Among 16 crystals that contain barium, one with a maximum zone-centre phonon frequency without LO shift of 124 cm⁻¹, within 30 cm⁻¹, was sought. Candidates were calculated one after another with PBEsol in GPAW 26.7.0.

Earlier calculations had already given the volume per atom for every candidate. These values are shown in the table.

<table>
<tr><th>candidate</th><th>volume per atom (Å³)</th></tr>
<tr><td>BaIF (half-Heusler)</td><td>35.3</td></tr>
<tr><td>BaBeS2 (P3m1)</td><td>25.1</td></tr>
<tr><td>BaTeSe (Fmmm)</td><td>34.1</td></tr>
<tr><td>BaCdC2O6 (R-3m)</td><td>13.5</td></tr>
<tr><td>BaMgSe2 (R-3m)</td><td>27.2</td></tr>
<tr><td>Ba2TiPbO6 (P4/mmm)</td><td>14.1</td></tr>
<tr><td>BaMg2As2 (P-3m1)</td><td>26.5</td></tr>
<tr><td>BaScSiH (P-6m2)</td><td>21.8</td></tr>
<tr><td>BaMoO3 (cubic perovskite)</td><td>12.9</td></tr>
<tr><td>Ba2ZrPbO6 (I4/m)</td><td>15.0</td></tr>
<tr><td>BaSrZr2O6 (R3m)</td><td>14.3</td></tr>
<tr><td>BaBeTe2 (P3m1)</td><td>35.1</td></tr>
<tr><td>BaCdAsF (P4/nmm)</td><td>22.7</td></tr>
<tr><td>BaSi2 (CdI2 type)</td><td>24.6</td></tr>
<tr><td>Ba2HF3 (R3m)</td><td>19.6</td></tr>
<tr><td>BaHgBi (P-6m2)</td><td>35.0</td></tr>
</table>

Earlier data on crystals that contain barium linked a larger volume per atom with a lower maximum zone-centre phonon frequency without LO shift in most cases. This relation, limited to crystals that contain barium, directed the search.

1. The search began with BaBeS2, which gave 577 cm⁻¹.
2. Too high. A larger volume per atom was sought, and BaBeTe2, at 35.1 Å³, gave 432 cm⁻¹.
3. Above target, so the search moved to a larger volume per atom: BaIF (35.3 Å³) gave 126 cm⁻¹.

With this result inside the tolerance, the crystal was identified and no further candidates were examined. The search used three runs.